Search among crystals that contain mercury for a crystal with a prescribed maximum zone-centre phonon frequency without LO shift

Among 13 crystals that contain mercury, one with a maximum zone-centre phonon frequency without LO shift of 96.9 cm⁻¹, within 10.0 cm⁻¹, was sought. The maximum zone-centre phonon frequency without LO shift was calculated for one candidate at a time with SevenNet at the SevenNet-0 level.

For all candidates, the mean atomic mass was known beforehand. The values are given below.

| candidate | mean atomic mass (u) |
|---|---|
| LuHgSn (half-Heusler) | 165 |
| MgHgO2 (R-3m) | 64 |
| Mg7HgTe2S6 (P3m1) | 51 |
| Zn7HgTe2S6 (P3m1) | 69 |
| HgPb5Se2S4 (P-6m2) | 127 |
| Au2HgSiTe4 (I-42m) | 142 |
| AgHgO (half-Heusler) | 108 |
| LaGaHg (P-6m2) | 136 |
| MgHg2Te2S (Imm2) | 119 |
| Ag2HgGeSe4 (I-42m) | 101 |
| Cd3HgSeS3 (P3m1) | 89 |
| Ag5Hg4 (I4/mmm) | 149 |
| NaAuHg (P-6m2) | 140 |

Among crystals that contain mercury, a higher mean atomic mass has mostly been found together with a lower maximum zone-centre phonon frequency without LO shift in earlier results. The choice of the next candidate is guided by this. The calculations began with Ag2HgGeSe4, whose maximum zone-centre phonon frequency without LO shift came out as 240.9 cm⁻¹. A result above the target was obtained, so LaGaHg was selected, having a higher mean atomic mass of 136 u. The calculation gave 136.8 cm⁻¹. A linear estimate from the last two results indicated a mean atomic mass of about 149 u. The nearest remaining candidate, Ag5Hg4 (149 u), yielded 101.5 cm⁻¹. This crystal meets the tolerance and is recorded as the result of the search, which required three runs.